Using PBEsol in the unnamed plane-wave code, we look for the share of Si replaced by Ge at which the density of Si2N2O (Cmc2_1) equals 4.54 g/cm³ to within 0.09 g/cm³. Keep in mind that calculations are available only at 0, 25, 50, 75 and 100 %, so the answer has to be one of these settings.

A first run at 75 % gives 4.16 g/cm³. The value is below the target. With only one point we cannot yet tell the direction, so we try 25 %, which gives 3.28 g/cm³. Fitting a straight line to the last two results suggests 97 %. Rounding to the nearest available setting, we run 100 % and get 4.54 g/cm³. This is within the tolerance, so the search stops here.